The task is to find, among 11 crystals of space group P4/mmm, a crystal with a shear modulus of 103.1 GPa. The tolerance is 4.0 GPa. The calculations use SevenNet-0 in SevenNet, one candidate at a time. Earlier calculations give the mean nearest-neighbour distance of each candidate. The table lists them.

```
candidate,mean nearest-neighbour distance (Å)
MoTeO6,1.91
Zr2CN,2.33
W3MoO12,1.93
LuScAl2O6,1.98
La6InHgC2,2.83
AlCo2Mo,2.52
NaLaSn2O6,2.20
In2TeSe,3.06
TiTaCo6,2.54
Ta3WMo2,2.80
Pb2TeSe,3.20
```

Among crystals of space group P4/mmm, a larger mean nearest-neighbour distance mostly goes with a lower shear modulus. Earlier results show this. We use it to choose the next candidate. We start with Ta3WMo2. The calculation gives 41.9 GPa. This is below the target. A smaller mean nearest-neighbour distance should help. LuScAl2O6 has a mean nearest-neighbour distance of 1.98 Å, and its result is 104.2 GPa. The value meets the target of 103.1 GPa. The search ends with this crystal.